Among 14 crystals that contain magnesium, one with a minimum direct gap of 3.36 eV, within 0.10 eV, was sought. Candidates were calculated one after another with PW91, using GPAW.

Below, each candidate is listed with its volume per atom, taken from earlier calculations.

| candidate | volume per atom (Å³) |
|---|---|
| CaMgS2 (R-3m) | 20.46 |
| MgO (wurtzite) | 12.13 |
| Mg3HgSeS3 (P3m1) | 24.84 |
| MgHgSe2 (P3m1) | 28.76 |
| MgSe (rock salt) | 20.85 |
| MgSnN2 (I-42d) | 14.23 |
| BaMg2As2 (P-3m1) | 27.42 |
| MgS (wurtzite) | 22.99 |
| Mg2OsH6 (Fm-3m) | 8.22 |
| MgF2 (rutile) | 11.21 |
| MgZnO2 (R-3m) | 9.82 |
| BaMgS2 (R-3m) | 24.91 |
| MgTe (wurtzite) | 34.27 |
| Mg2SeS (P-4m2) | 24.87 |

For crystals that contain magnesium, earlier results indicated that the minimum direct gap was mostly smaller where the volume per atom was larger. This rule guided the search. The search began with MgTe, which gave 2.40 eV. The value lay below the target, so MgHgSe2, with a smaller volume per atom (28.76 Å³), followed. It gave 0.31 eV. The value for MgHgSe2 ran against the rule of thumb. The volume per atom was therefore not the only factor. Since the value fell short of the target, the next candidate was MgSnN2, with a smaller volume per atom of 14.23 Å³. Its result was 1.01 eV. A candidate with a smaller volume per atom was needed because the result was too low. Mg2OsH6, with 8.22 Å³, gave 3.36 eV. This was the crystal sought, and the search ended after four runs.